Tuning the density of GaCdAsS (R3m) through the share of Ga replaced by Al

Which share of Ga replaced by Al brings the density of GaCdAsS (R3m) to 4.997 g/cm³, give or take 0.040 g/cm³? The answer comes from r2SCAN calculations in the unnamed code. The data set covers 0, 25, 50, 75 and 100 % and no intermediate settings.

First, at 75 %: 4.471 g/cm³.

At this point the value is too low. To find out which way to go, a run at 25 % is added, and it gives 4.836 g/cm³.

By a linear estimate from the last two runs, the target lies at about 3 %. Running at 0 %, the nearest available setting, gives 5.018 g/cm³.

That is within the tolerance. The setting sought is 0 %, with 5.018 g/cm³, found after three runs.